# KYMgN2 (P-4m2): pressure required for a specified change in volume per atom

Target: a change in volume per atom of -6.93 % for KYMgN2 (P-4m2), within 0.30 %. Setting varied: pressure. Each run is calculated with TPSS in VASP 6.6.1. Only the settings 1, 2, 3 and 4 GPa are supported for runs.

At 4 GPa, the first run yields -8.96 %. With the first run at an end of the range and its value too low, only one direction is left to explore. The workflow continues with 2 GPa: -5.03 %. The last two runs define a straight line that meets the target at about 3.0 GPa. The nearest possible setting, 3 GPa, yields -7.10 %. With this result inside the tolerance, the workflow finishes after three runs.